## Finding the share of S replaced by O that gives Zn2AlAgS4 (I-42m) the bulk modulus we want

We want to find the share of S replaced by O at which Zn2AlAgS4 (I-42m) has a bulk modulus of 77 GPa, give or take 2 GPa. To get there, we run PBEsol in the unnamed code. We can only run it at 0, 25, 50, 75 and 100 %, so those are the settings to pick from.

At 25 %, the result is 82 GPa. The value is above the target, but one run doesn't tell us which way to move. At 75 % we get 112 GPa. Wrong direction, so we go the other way, to 0 %, and get 77 GPa. That lands inside the tolerance around the target of 77 GPa, so we stop.